# Finding the pressure that gives YTaO4 (P-4m2) a chosen volume per atom

For YTaO4 (P-4m2), we look for the pressure that gives a volume per atom of 11.40 Å³ (within 0.02 Å³). Calculations with SevenNet-l3i5 in SevenNet 0.13.0 will tell us. Our choice is limited to 0, 1.5, 3, 4.5 and 6 GPa. Any other setting is outside what we can compute.

We begin with a run at 0 GPa. It returns 11.62 Å³.

Physics tells us that pressure lowers the volume per atom. The value is too high, so we step to 1.5 GPa. The result is 11.49 Å³.

From a straight line through the last two results, we expect the target near 2.5 GPa. The nearest setting on offer is 3 GPa. There we get 11.39 Å³.

This is within the tolerance, and the search ends. In total we made three runs.